### Finding the strain along [001] under uniaxial stress that gives GaAlAs2 (P-4m2) a target minimum direct gap

Which strain along [001] under uniaxial stress gives GaAlAs2 (P-4m2) a minimum direct gap of 1.52 eV, to within 0.01 eV? Runs with r2SCAN in GPAW settle the question. All calculations use geometries relaxed beforehand with PBEsol. Only the settings -3.6, -2.4, -1.2 and 0 % are available for runs.

At 0 %, the first calculation yields 1.59 eV. The first value is too high, and the setting behind it already lies at the edge of the range. The remaining candidates all lie on one side, and -2.4 % comes next. It yields 1.48 eV.

Drawing a straight line through the last two results puts the target near -1.5 %. The run at -1.2 %, the nearest setting, gives 1.55 eV. None of the available settings works. The results for -2.4 % and -1.2 % enclose the target of 1.52 eV, and both lie outside the tolerance. Of the two, -1.2 % comes closest with 1.55 eV. A linear estimate places the target at about -1.7 %.